We want to find the biaxial strain in the (010) plane that brings the in-plane stress of Mg3Zn5Se7S (Pm) to 1.6 GPa, give or take 0.3 GPa, using PBE in VASP 6.6.1. Runs can be done at -3, -1.5, +1.5 and +3 %, but not at any setting in between or beyond.

A first calculation at -1.5 % yields -1.5 GPa. So far the value is too low. Since more stretching needs more tensile stress, the next setting to try is +3 %, which gives 2.8 GPa. A straight line through the last two runs reaches the target at about +1.7 %. The nearest available setting is +1.5 %, which gives 1.5 GPa. That falls close enough to 1.6 GPa, and the search is done.